Setting the density of LiAlSn2P4 (I-4) by pressure

The aim here is to find the pressure at which LiAlSn2P4 (I-4) has a density of 3.82 g/cm³, give or take 0.02 g/cm³. Each run uses PBE in GPAW 26.7.0. Runs can be done only at 0, 1.5, 3 and 6 GPa, and at no other settings.

The search opens with a run at 0 GPa. The result is 3.49 g/cm³. The value so far is too low. Since pressure raises the density, the next run uses 1.5 GPa, which gives 3.58 g/cm³. A linear estimate from the last two runs points to about 5.5 GPa. The closest setting we can use is 6 GPa, and it gives 3.82 g/cm³. That is within tolerance of the target, so the search stops here after three runs.